Finding the thickness of a film with (110) faces that sets the minimum direct gap of SnSeS (Imma)

Question: at which thickness of a film with (110) faces does the minimum direct gap of SnSeS (Imma) reach 0.690 eV, within 0.030 eV? We answer this with PBE calculations in the unnamed plane-wave code. Only the settings 5.4, 8.1, 10.8 and 13.5 Å are available for runs.

At 5.4 Å, the first calculation gives 1.007 eV. Run one sat at the edge of the available settings. The value it gave was too high. So the search can only move one way from here. Next up is 8.1 Å, which gives 0.674 eV. That is within the tolerance of the target. The search ends here.